Calculations in w2dynamics with PBEsol+DMFT give the quasiparticle mass enhancement of one candidate at a time. The search covers 10 crystals of space group Pm-3n. The target is 3.7, within 0.1. Before these calculations, the crystal structures had been relaxed with another method, PBEsol. The calculations assume a paramagnet at 600 K.

Earlier calculations give the maximum lasting d-shell moment of each candidate. The table lists them.

| candidate | max. lasting moment of a d shell (μB) |
|---|---|
| Nb3Ge | 0.153 |
| Mn3Si | 0.723 |
| Co3As | 0.744 |
| Ti3In | 0.254 |
| Ti3Sn | 0.339 |
| Mn3As | 1.348 |
| Cr3Pt | 0.552 |
| Mn3Ge | 1.041 |
| Mo3Ge | 0.064 |
| Fe3As | 1.606 |

For crystals of space group Pm-3n, earlier results help. When the maximum lasting d-shell moment is larger, the quasiparticle mass enhancement is mostly larger as well. The choice follows this trend.

We start with Ti3In. The result is 1.3.

That is too low. So a crystal with a larger maximum lasting d-shell moment comes next: Mn3As, whose maximum lasting d-shell moment is 1.348 μB. It gives 2.9.

The value is below the target. Next is Fe3As, with a larger maximum lasting d-shell moment of 1.606 μB. It gives 3.7.

The result matches 3.7 within the tolerance. The search among the crystals stops here.